This report covers a search for the strain along [100] under uniaxial stress that gives FeNi6Pt (P4/mmm) a density of 10.66 g/cm³ within 0.01 g/cm³, based on MACE-MPA-0 calculations in MACE 0.3.16. The available settings are limited to 0, +1, +2 and +3 %, and no runs are possible in between.

Run 1 at +2 %: 10.63 g/cm³. Status: the value is too low. It is known that stretching a crystal usually lowers its density. Setting 0 % lies on the side this indicates, and its result is 10.69 g/cm³. Fitting a straight line to the last two results puts the target near +1.0 %. A run at +1 %, the nearest available setting, yields 10.66 g/cm³. The search ends here, since the result is close enough to the target. Total: three runs.